### Which of the crystals that contain germanium has the wanted formation energy

Here we search 12 crystals that contain germanium for a formation energy of -2.907 eV/atom, allowing 0.090 eV/atom. The calculations use PBE in Quantum ESPRESSO and treat one candidate at a time. From earlier calculations, the volume per atom of each candidate is already known. The values are listed below.

| candidate | volume per atom (Å³) |
|---|---|
| LaFe2Ge2 (I4/mmm) | 17.404 |
| Si4Ge5Sn (R3m) | 23.407 |
| ScTaGe4 (F222) | 17.230 |
| InGeSbTe4 (I-4m2) | 31.883 |
| ZrHfSiGeO8 (I-4m2) | 11.578 |
| Pt4Si3Ge (R3m) | 15.493 |
| MgZnSiGeO6 (R3) | 9.730 |
| Ni6Si5Ge (Pmm2) | 12.009 |
| Ge7C (P-43m) | 20.548 |
| SrGeTeS6 (P-31m) | 25.630 |
| GeSn2Pb3 (P3m1) | 38.196 |
| ZnGeSn2O4 (Cm) | 17.072 |

The choice is guided by what earlier results show for crystals that contain germanium. Within this group, a larger volume per atom mostly comes with a higher formation energy.

The first candidate is Si4Ge5Sn, and its formation energy comes out as 0.067 eV/atom.

We are above the target, and a crystal with a smaller volume per atom comes next: ZrHfSiGeO8, at 11.578 Å³. Its result is -2.852 eV/atom.

The result lies within the tolerance, which makes this the crystal sought. No further candidates need to be checked.